To find which of 16 crystals of space group Imm2 reaches a mean nearest-neighbour distance of 2.1865 Å within 0.0300 Å, the candidates are calculated in turn with r2SCAN in VASP 6.6.1.

The candidates are listed below together with their mean atomic mass, which does not need to be calculated.

```
candidate,mean atomic mass (u)
ZnCd4Se2S3,77
Al2B3As2P3,33
Ta4Si7Ge,83
Zn2CdHg2Te5,128
Zn2BeTeS2,55
Hg5TeSe3S,140
AlIn2AsP2,66
Li2SnTe3,86
Al2InAs2N,55
Cd2HgSeS2,95
Ga5SbAs2P2,68
LiLaRu2O6,44
ZrSi2GeO8,29
Zn2CdS3,57
Al3Ga2P4N,36
NaLaHf2O6,61
```

The choice of candidates is guided by earlier results for crystals of space group Imm2: there, a higher mean atomic mass mostly comes with a larger mean nearest-neighbour distance. The first calculation is for AlIn2AsP2. Its mean nearest-neighbour distance comes out as 2.4438 Å. Since the value is too high, a candidate with a lower mean atomic mass is chosen next. This is Al3Ga2P4N, whose mean atomic mass is 36 u, and its result is 2.2042 Å. This crystal is the one that was looked for, so the search ends here.